Here we search 10 crystals that contain potassium for one whose formation energy comes to −3.04 eV/atom within 0.08 eV/atom. Calculations with LDA in VASP 6.6.1 are run for one candidate at a time.

The following table gives, for each candidate, the mean nearest-neighbour distance found in earlier calculations.

| candidate | mean nearest-neighbour distance (Å) |
|---|---|
| CsKWF6 (F-43m) | 2.19 |
| KScTi2O6 (Pmm2) | 1.93 |
| K2PtSeS (Pmmm) | 2.72 |
| KZn2Al2 (I4/mmm) | 2.73 |
| K2TeCl6 (Fm-3m) | 2.73 |
| K4IBrCl2 (P2/m) | 3.11 |
| KLi4NbO5 (P-1) | 1.95 |
| K2SeO (P6_3mc) | 2.35 |
| K2TaNbO6 (R-3m) | 2.14 |
| CsKRuF6 (F-43m) | 2.15 |

Our choice was guided by earlier results for crystals that contain potassium, which show that those with a larger mean nearest-neighbour distance mostly also have a higher formation energy.

1. First we calculate KScTi2O6, which gives −3.36 eV/atom.
2. That lies below the target, so we move to K2TaNbO6, which has a larger mean nearest-neighbour distance of 2.14 Å. The calculation gives −3.01 eV/atom.

This is the crystal we were looking for, so the search ends here after two runs.